Which of 8 crystals of three elements has a maximum zone-centre phonon frequency without LO shift of 571.46 cm⁻¹, within 10.00 cm⁻¹? Runs with PBEsol in GPAW test one candidate at a time.

The bulk modulus of every candidate is known from earlier calculations:

```
candidate,structure,bulk modulus (GPa)
CaGa2Se4,I-4,28.51
In3AsP2,I4/mmm,81.20
KCdP,P4/nmm,33.37
ZrVN2,R-3m,289.00
LuYO3,P3m1,157.18
CaMoSe4,I4_1/a,37.49
Ta2SeC,Imm2,229.35
Al2PtW,P4/mmm,203.09
```

Earlier data on crystals of three elements: bulk modulus and maximum zone-centre phonon frequency without LO shift mostly rise together. So a higher bulk modulus points to a higher maximum zone-centre phonon frequency without LO shift. This guides the selection.

1. The first candidate, Ta2SeC, gives 540.45 cm⁻¹.
2. The last result is too low, so the search moves to a higher bulk modulus. ZrVN2 (289.00 GPa) gives 578.27 cm⁻¹.

It meets the target of 571.46 cm⁻¹ within the tolerance. The search stops after two runs.